Calculations with PBEsol in GPAW locate the share of Si replaced by Ge at which the mean nearest-neighbour distance of Si3N4 (I-43d) comes to 1.812 Å, accepting a deviation of 0.005 Å. We compute this quantity only at 0, 16.7, 66.7, 83.3 and 100 %.

We start at 66.7 % and obtain 1.779 Å.

A second run at 100 % gives 1.858 Å. It is needed because the first value is too low and one run does not show which way to move.

Drawing a straight line through the two latest results places the target at about 81 %. At the nearest setting, 83.3 %, we find 1.815 Å.

This run satisfies the tolerance and completes the search.